We want the biaxial strain in the (0001) plane at which Ti3SiC2 (P6_3/mmc) has a mean nearest-neighbour distance of 2.2072 Å, to within 0.0010 Å. The runs use PBEsol in GPAW 26.7.0. The available settings are 0, +0.8, +1.6 and +2.4 %. There are no runs at any other setting.

The first run is at 0 % and gives 2.1925 Å.

We know that stretching a crystal usually moves its atoms apart. With the current value too low, that points to +1.6 %, and the run there gives 2.2067 Å.

This lies within the tolerance of the target, and the search is done.